The question is at which pressure the mean nearest-neighbour distance of YB6 (Pm-3m) reaches 1.8065 Å, within 0.0020 Å. Calculations with r2SCAN in the unnamed plane-wave code answer it. Only the settings 0, 2.5, 5, 7.5 and 10 GPa are available for runs.

A first calculation at 0 GPa yields 1.8236 Å. It is known that pressure usually brings the atoms closer together. The value reached so far is too high. The next run therefore uses 2.5 GPa. Its result is 1.8141 Å.

A straight line through the last two runs reaches the target at about 4.5 GPa. The nearest available setting is 5 GPa. It gives 1.8051 Å. The tolerance is met. The search is complete after three runs.